At which biaxial strain in the (0001) plane does the mean nearest-neighbour distance of Ca2BrN (R-3m) reach 2.581 Å, within 0.001 Å? Calculations with LDA in CP2K 2026.2 answer this. Runs are possible only at 0, +0.75, +1.5 and +2.25 %.

The first run is at 0 % and gives 2.571 Å. So far the value is too low. It is known that stretching a crystal usually moves its atoms apart. This points to +1.5 % as the next setting. The result is 2.590 Å. Joined by a straight line, the last two runs reach the target at about +0.79 %. So the next run is at +0.75 %, the nearest setting available. It gives 2.580 Å. This lies within the tolerance. The search ends after three runs.